Which of 11 crystals that contain europium has a maximum atomic spin moment of 6.70 μB, within 0.01 μB? We calculate the maximum atomic spin moment candidate by candidate with PBE+U in VASP.

For each candidate, the volume per atom is known from earlier calculations. The table lists these values.

| candidate | structure | volume per atom (Å³) |
|---|---|---|
| Eu5ZrSn4O15 | R-3m | 14.0 |
| Eu2Ga5Cu3 | P-4m2 | 19.6 |
| Eu2CoSi2O7 | P-42_1m | 14.3 |
| KEu2GaP2 | Ibam | 27.2 |
| Eu3Fe2C6 | P6_3/m | 13.9 |
| Eu3In3Bi4 | I-43d | 34.1 |
| Eu2Ga5Ni12 | R-3m | 13.9 |
| EuAl9Pt | P6_3/mmc | 18.9 |
| EuIn4Ni | P2_1/m | 23.7 |
| EuNiSb | Pnma | 22.4 |
| Eu4LuMg24 | I-43m | 26.1 |

Among crystals that contain europium, a larger volume per atom mostly goes with a larger maximum atomic spin moment, according to earlier results. We use this to pick the next candidate. We begin with EuIn4Ni and find 6.73 μB. The result lies above the target. We move to a smaller volume per atom and choose EuAl9Pt (18.9 Å³), which yields 6.74 μB. Against the rule of thumb, EuAl9Pt takes us further from the target, so the volume per atom alone does not decide. The search goes on. To lower the result, we pick Eu3Fe2C6, whose volume per atom is smaller at 13.9 Å³. The calculation gives 6.69 μB. With its value inside the tolerance around the target of 6.70 μB, this crystal completes the search after three runs.